**SrS (rock salt): search over thickness of a film with (110) faces for a target ionisation energy**

I want to find the thickness of a film with (110) faces at which the ionisation energy of SrS (rock salt) reaches 4.274 eV, within 0.002 eV, using r2SCAN calculations in VASP 6.6.1. I can only run the calculations at 4.2, 8.5, 12.7 and 16.9 Å.

Run 1 at 12.7 Å: 4.279 eV. Above target. One run is not enough to choose a direction, so next is 4.2 Å, giving 4.785 eV. The last step went the wrong way, so I went to 16.9 Å, on the other side. It gives 4.274 eV. That matches 4.274 eV within tolerance. Done.

Here are all the runs described above, in the order I made them.

| thickness (Å) | ionisation energy (eV) |
|---|---|
| 12.7 | 4.279 |
| 4.2 | 4.785 |
| 16.9 | 4.274 |